The task is to find a pressure for HfTiO4 (Pmmn). At that pressure, the lattice parameter b should be 3.4659 Å, within 0.0040 Å. Calculations with PET-MAD-S 1.6 in UPET answer this. The settings at which a calculation may be performed are restricted to 0, 5, 10, 15 and 20 GPa.

A first calculation at 0 GPa gives 3.5157 Å. So far the result was too high. It is known that pressure usually shortens the lattice parameters. That pointed to 5 GPa as the next setting. The run gave 3.4870 Å. Draw a straight line through the last two results. It meets the target near 8.7 GPa. The closest setting is 10 GPa, which gives 3.4641 Å. The value is close enough to the target. No further runs are needed.